Pt (fcc): the pressure that gives a density of states near the Fermi level of 1.615 states/eV per atom within 0.010 states/eV per atom is sought. Each run uses LDA in VASP. Runs are possible only at 0, 5, 10 and 20 GPa.

Run 1: 0 GPa, result 1.728 states/eV per atom. Starting at an end of the range gave a value that was too high. That leaves settings on one side only. The next run uses 5 GPa and gives 1.687 states/eV per atom.

The last two runs put the target at about 13.8 GPa on a straight line. The closest setting, 10 GPa, gives 1.649 states/eV per atom. Continuing past the last setting, 20 GPa gives 1.582 states/eV per atom. The search ends without a match. The target of 1.615 states/eV per atom falls between the results for 10 GPa and 20 GPa, two neighbouring settings, and both miss the tolerance. 20 GPa comes closest, with 1.582 states/eV per atom. Linear interpolation puts the target near 15.1 GPa.